We search 10 crystals of space group Pmmm for a net spin moment per atom of 2.16 μB, allowing 0.07 μB either way. One candidate at a time, the net spin moment per atom is calculated with PBE in VASP.

Earlier calculations provide the mean nearest-neighbour distance of every candidate, as listed here.

| candidate | mean nearest-neighbour distance (Å) |
|---|---|
| NbV2WO8 | 1.979 |
| Mn2Fe3Ni7 | 2.503 |
| Mn6NiPt5 | 2.659 |
| CoNiPdRu | 2.586 |
| Fe2CoAu | 2.480 |
| Mn6CuPt5 | 2.684 |
| Ni5Pt | 2.474 |
| CoNiPtRu | 2.597 |
| TiNbMo2O8 | 1.990 |
| Fe3Co2Ni7 | 2.476 |

Earlier results for crystals of space group Pmmm show that those with a larger mean nearest-neighbour distance mostly have a larger net spin moment per atom as well. We use this to guide the choice among the candidates.

The search opens with Mn2Fe3Ni7, whose calculated net spin moment per atom is 1.58 μB. We are too low, which points to a crystal with a larger mean nearest-neighbour distance. With 2.684 Å, Mn6CuPt5 fits, and it gives 2.12 μB. With that, this crystal meets the target of 2.16 μB, and no further candidates need checking.